Which of 8 crystals with the half-Heusler structure has a minimum direct gap of 1.4 eV, within 0.1 eV? We calculate the minimum direct gap one candidate at a time with G0W0@PBEsol in VASP. Before these calculations, PBE relaxes all crystal structures. Each candidate comes with a known mean atomic mass, listed below.

\begin{tabular}{lr}
\hline
candidate & mean atomic mass (u) \\
\hline
TiPtSi & 90.34 \\
ZrCoBi & 119.71 \\
KNaO & 26.03 \\
HfNiSn & 118.63 \\
ZrCoAs & 75.03 \\
NaBeAs & 35.64 \\
KLiO & 20.68 \\
ScAuSn & 120.21 \\
\hline
\end{tabular}

For crystals with the half-Heusler structure, earlier results show that the minimum direct gap mostly falls as the mean atomic mass rises, with a higher mean atomic mass giving a smaller minimum direct gap. This steers the search.

1. Our first calculation, for TiPtSi, yields a minimum direct gap of 2.3 eV.
2. The result is too high, so we move to a crystal with a higher mean atomic mass: ScAuSn, with 120.21 u. It gives 1.4 eV.

This crystal meets the criterion, and the search closes.